Aim of these runs: find the strain along [100] under uniaxial stress at which the minimum direct gap of Ga4AsP3 (Amm2) comes to 2.09 eV within 0.01 eV. Method: HSE06@PBE, program: GPAW. The structures were relaxed beforehand with PBEsol, not with the method used here. My calculations are restricted to 0, +0.75, +1.5 and +2.25 %, so the answer has to come from those runs.

At 0 % the first run gives 2.12 eV.

With the first run at an end of the range and its value too high, only settings on one side remain. I tried +1.5 % and got 2.01 eV.

Drawing a straight line through the last two results, I expect the target near +0.41 %. I run the closest setting, +0.75 %, and get 2.09 eV.

The result matches the target of 2.09 eV closely enough, so I end the search.